# Searching among crystals of space group C222_1 for a wanted band gap

Our question: among 9 crystals of space group C222_1, which one has a band gap of 2.11 eV, to within 0.20 eV? Each candidate is calculated separately with r2SCAN in VASP 6.6.1. The structures used here were relaxed beforehand with PBEsol, another method.

Here is the mean atomic mass of each candidate, known before the search begins.

| candidate | mean atomic mass (u) |
|---|---|
| Ga2InN3 | 49 |
| Ga2InAs3 | 80 |
| Ga2InP3 | 58 |
| Na2ZnSnO4 | 37 |
| SnSiO4 | 35 |
| Ga2InSb3 | 103 |
| SiO2 | 20 |
| LaSb3O9 | 50 |
| SiCO4 | 17 |

When we look at earlier results for crystals of space group C222_1, a higher mean atomic mass tends to go with a smaller band gap. That gives us a sensible way to choose. First up is Ga2InAs3, for which we obtain 0.57 eV. To bring the value up toward the target, we try Ga2InP3, with a lower mean atomic mass of 58 u. The result is 1.76 eV. A linear estimate from the last two results suggests a mean atomic mass of about 52 u. Among the crystals still left, LaSb3O9 is nearest, at 50 u. Its result is 2.16 eV. This lies within the tolerance, so the search ends with this crystal.